**Minimum direct gap of C (diamond) as a function of thickness of a hydrogen-capped film with (111) faces**

The aim is the thickness of a hydrogen-capped film with (111) faces giving C (diamond) a minimum direct gap of 3.186 eV, within 0.020 eV, found by r2SCAN calculations in VASP 6.6.1. The crystal structures were relaxed beforehand with PBEsol. The runs are restricted to 6.2, 10.3, 14.4 and 18.5 Å.

At 6.2 Å the result is 3.333 eV. With the first run at the end of the range already too high, the remaining candidates lie on one side. Of these, 14.4 Å comes next and gives 3.086 eV. As 6.2 Å and 14.4 Å bracket the target, the intermediate setting 10.3 Å is chosen, with 3.198 eV. The result matches the target of 3.186 eV within the tolerance, so the search ends after three runs.